## Search over share of S replaced by Se for a chosen volume per atom of HgS (zinc blende)

At which share of S replaced by Se does the volume per atom of HgS (zinc blende) come to 28.6 Å³, within 0.2 Å³? This was answered with SevenNet-0 calculations in SevenNet 0.13.0. Runs were possible only at 0, 25, 50, 75 and 100 %.

The first run, at 100 %, gave 30.9 Å³. An initial value above the target, obtained at the limit of the range, left settings on only one side to try. Next was 75 %: 29.9 Å³. A linear estimate from the last two runs put the target near 43 %. The run at 50 %, the closest setting available, gave 28.9 Å³. Since the last step had not gone far enough, the search continued to 0 %, which gave 27.1 Å³. Results at 0 % and 50 % lay above and below the target, so 25 % was chosen next, giving 28.0 Å³. No available setting satisfied the tolerance. The two neighbouring runs, 25 % and 50 %, enclosed 28.6 Å³ between them. The nearer result belonged to 50 % (28.9 Å³), and linear interpolation indicated about 42 %.